The question was which of 10 crystals with the rock-salt structure had a volume per atom of 18.3 Å³, within 0.6 Å³. We calculated the volume per atom one candidate at a time, with MS-B86bl in VASP 6.6.1.

Each candidate came with a known mean atomic mass, shown below.

| candidate | mean atomic mass (u) |
|---|---|
| TaC | 96.5 |
| MgTe | 76.0 |
| MoC | 54.0 |
| InSe | 96.9 |
| YN | 51.5 |
| MgSe | 51.6 |
| CdSe | 95.7 |
| InAs | 94.9 |
| GaTe | 98.7 |
| GaSe | 74.3 |

For crystals with the rock-salt structure, earlier data linked mean atomic mass and volume per atom. A higher mean atomic mass mostly came with a larger volume per atom. That guided which candidate we tried.

A first calculation on InSe gave a volume per atom of 25.4 Å³.

That was too high. So a crystal with a lower mean atomic mass came next: GaSe, with 74.3 u. It gave 21.0 Å³.

Above the target. A crystal with a lower mean atomic mass was needed. We took MoC (54.0 u), which gave 10.3 Å³.

The target window for mean atomic mass was set at 54.0 u to 74.3 u. It followed from the earlier results and the rule that guided the search. No candidate left untried had a mean atomic mass inside it. The nearest value was GaSe's, 21.0 Å³. The search ended there.